### Locating a given defect formation energy among silicon vacancies in crystals that contain germanium

The question addressed was which of 10 silicon vacancies in crystals that contain germanium would have a defect formation energy of 1.1 eV with a tolerance of 0.1 eV. Calculations with SevenNet-0 in SevenNet were performed on one candidate at a time. For each candidate, the outward shift of the neighbours obtained in earlier calculations is listed in the table that follows.

| candidate | crystal structure | defect | mean outward shift of neighbours (Å) |
|---|---|---|---|
| Si3Ge7 | R3m | Si vacancy (site 3 of 3), cell of 39 atoms | -0.5 |
| Si3Ge2 | C2/m | Si vacancy (site 3 of 3), cell of 29 atoms | -0.2 |
| SiGeN2O | Cm | Si vacancy, cell of 29 atoms | 0.1 |
| Si5Ge | Imm2 | Si vacancy (next to 4 Si), cell of 29 atoms | -0.2 |
| SiGe7 | Amm2 | Si vacancy, cell of 31 atoms | -0.3 |
| SiGe | Pmma | Si vacancy, −1.2% biaxial strain in the (100) plane, cell of 31 atoms | -0.3 |
| Si3Ge | R3m | Si vacancy (next to 3 Ge and 1 Si), cell of 27 atoms | -0.2 |
| SiGePbC | R3m | Si vacancy, cell of 27 atoms | -2.4 |
| Si5Ge7 | Cm | Si vacancy (site 1 of 5), cell of 35 atoms | -0.3 |
| Si4Ge | R3m | Si vacancy (site 4 of 8), cell of 29 atoms | -0.2 |

In earlier results for silicon vacancies in crystals that contain germanium, crystals whose outward shift of the neighbours was larger mostly also had a higher defect formation energy. Candidates were chosen with this in mind. Starting with the Si vacancy in Si3Ge, the calculation gave 1.5 eV. To lower the result, a candidate with a smaller outward shift of the neighbours was selected, namely the Si vacancy in SiGe7 (-0.3 Å). It gave 1.1 eV. With this result the search was complete, as the crystal met the target.